**On the pressure required for a prescribed lattice parameter c of Sn2Se3S (P3m1)**

This study seeks the pressure that brings the lattice parameter c of Sn2Se3S (P3m1) to 11.542 Å, within 0.050 Å, by means of PBE+D3(BJ) calculations with VASP 6.6.1. In the present work, only the settings 0, 1.5, 3, 4.5 and 6 GPa were accessible to calculation.

An initial calculation at 3 GPa yields 11.285 Å. The current value is too low. As pressure usually shortens the lattice parameters, the appropriate next setting is 0 GPa, for which the calculation returned 11.908 Å. From a linear estimate through the last two points, the target is expected near 1.8 GPa. We therefore run at 1.5 GPa, the closest available setting, and obtain 11.528 Å. The value thus meets the target of 11.542 Å within the stated tolerance, and the search ends here after three runs.